Locating a desired band gap among crystals of three elements

I searched 15 crystals of three elements for a band gap of 1.393 eV within 0.200 eV. The band gap of each candidate was computed individually with HSE06 in VASP. The structures used here had previously been relaxed with r2SCAN.

The search draws on the known mean atomic mass of each candidate, given in this table.

| candidate | mean atomic mass (u) |
|---|---|
| Hg2TeSe (I-42d) | 151.9 |
| Al2Ga3Sb5 (R3m) | 87.2 |
| BaAgAs (P6_3/mmc) | 106.7 |
| AlAgSe2 (R-3m) | 73.2 |
| Sr3V2O8 (R-3m) | 37.9 |
| SrCd2P2 (P-3m1) | 74.9 |
| Zn2TeS (P3m1) | 72.6 |
| AlIn5Sb6 (P3m1) | 111.0 |
| SiGe3C4 (P-43m) | 36.8 |
| AlB5N6 (R3) | 13.8 |
| Nb2AsP (P1) | 72.9 |
| Hf2TeN2 (P-3m1) | 102.5 |
| Ba2GeO4 (I4/mmm) | 58.8 |
| VGaSe2 (R-3m) | 69.7 |
| In4BiP3 (P-43m) | 95.1 |

Earlier results show a tendency among crystals of three elements: a higher mean atomic mass mostly goes with a smaller band gap. This served as a guide for the choice.

1. I began with Al2Ga3Sb5, which gave 0.955 eV.
2. To bring the value up, I chose SrCd2P2, whose mean atomic mass is lower at 74.9 u. Its result was 1.517 eV.

This crystal is the one that was sought, and the search ended after two runs.